The question is which biaxial strain in the (0001) plane gives Si3GeC (R3m) a volume per atom of 17.4 Å³, within 0.1 Å³. It is answered by calculations with PBE, carried out in VASP 6.6.1. Calculations are available only at the following settings: 0, +1.2, +2.4 and +3.6 %.

A first calculation at 0 % gives 17.0 Å³. As the result to date is too low, and because stretching a crystal usually gives it more volume, the search moves to +1.2 %. This gives 17.3 Å³. This value is acceptable, being within the tolerance, and the search concludes with two runs in all.